**Finding the strain along [100] under uniaxial stress that gives Ir2SiGe (Pmn2_1) its wanted density**

The aim is to find the strain along [100] under uniaxial stress at which Ir2SiGe (Pmn2_1) attains a density of 13.74 g/cm³, to within 0.01 g/cm³. Calculations with PBEsol in GPAW provide the answer. Only the settings -3, -2, -1 and 0 % enter the calculations, so the answer must come from among them.

The first run, at -3 %, gives 13.83 g/cm³. The search now has a value that is too high. Because stretching a crystal usually lowers its density, it turns to -2 %, and this run produces 13.79 g/cm³. The two most recent runs define a straight line that meets the target at about -0.8 %. The run at -1 %, the nearest available setting, gives 13.74 g/cm³. With this result inside the tolerance, the search concludes.